Finding the biaxial strain in the (11-20) plane that gives GeSn (wurtzite) a chosen volume per atom

The question is at which biaxial strain in the (11-20) plane the volume per atom of GeSn (wurtzite) reaches 30.51 Å³, within 0.08 Å³. Calculations with PBE in the unnamed code answer it. The available runs are limited to -1.2, 0, +1.2 and +2.4 %.

At 0 %, the first run gives 29.98 Å³. So far the value is too low. It is known that stretching a crystal usually gives it more volume. The search therefore moves to +2.4 %, which gives 31.04 Å³.

By a linear estimate from the last two runs, the target lies at about +1.2 %. The next run is at +1.2 %, the closest setting. It gives 30.50 Å³. The result is close enough to the target. The search took three runs.